We ask at which strain along [001] under uniaxial stress the mean nearest-neighbour distance of CrReO4 (Immm) reaches 1.9544 Å, within 0.0006 Å, and answer with MACE-MPA-0 calculations in MACE. Runs are available at 0, +0.75, +1.5 and +2.25 % and at no other setting.

Our first run uses 0 % and returns 1.9468 Å. The value so far is too low. Since stretching a crystal usually moves its atoms apart, the search moves to +1.5 %, which gives 1.9546 Å. The run at +1.5 % gives 1.9546 Å, which meets the target of 1.9544 Å. The search takes two runs. An interpolation between the runs places exactly 1.9544 Å at about +1.462 %.